Search for the strain along [001] under uniaxial stress that gives SiO2 (rutile) a target maximum zone-centre phonon frequency without LO shift

The search concerns SiO2 (rutile): which strain along [001] under uniaxial stress gives a maximum zone-centre phonon frequency without LO shift of 911.6 cm⁻¹, within 0.9 cm⁻¹? It is carried out with PBE in Quantum ESPRESSO. The available settings are limited to -3, -1.5, 0, +1.5 and +3 %.

A first run at +3 % gives 898.3 cm⁻¹. The result from the first run, made at one end of the settings, is too low. The search is thus confined to one side, and 0 % follows. The value obtained is 905.1 cm⁻¹.

The last two runs, joined by a straight line, point to about −2.9 %. At −3 %, the nearest available, 913.2 cm⁻¹ is obtained. The results at −3 % and 0 % bracket the target. At −1.5 %, in between, 908.9 cm⁻¹ is obtained. The results of −3 % and −1.5 %, two neighbouring settings, lie on either side of 911.6 cm⁻¹. Neither is within the tolerance, so no setting is found. The nearer result is that of −3 %, 913.2 cm⁻¹. Interpolating linearly gives an estimate of about −2.4 %.